The task is to find the pressure at which Mg2Cd4Te3Se3 (P3m1) has a lattice parameter a of 4.3867 Å, to within 0.0080 Å, using calculations with PBEsol in VASP. The set of possible settings is fixed: runs can be made at 0, 1.5, 3 and 6 GPa, but not at any other value.

A first run at 0 GPa gives a value of 4.4291 Å.

Our current result is too high, and we know that pressure usually shortens the lattice parameters. This tells us which side of the range to search, and the next run, with 1.5 GPa, gives 4.3817 Å. Since the value now falls within the tolerance, no further runs are needed, and the search finishes after two runs.